Task: find the pressure at which the density of Si5Ge (P3m1) reaches 2.941 g/cm³, within 0.006 g/cm³. Calculations use Tersoff in LAMMPS 22 Jul 2025. Only 0, 1, 2, 3 and 4 GPa are available as settings for the runs.

At 0 GPa, the first calculation yields 2.885 g/cm³. The result so far is too low, and pressure raises the density. On that basis the search continues with 2 GPa, which returns 2.945 g/cm³. That meets the target of 2.941 g/cm³ within the set tolerance, so no further runs are needed.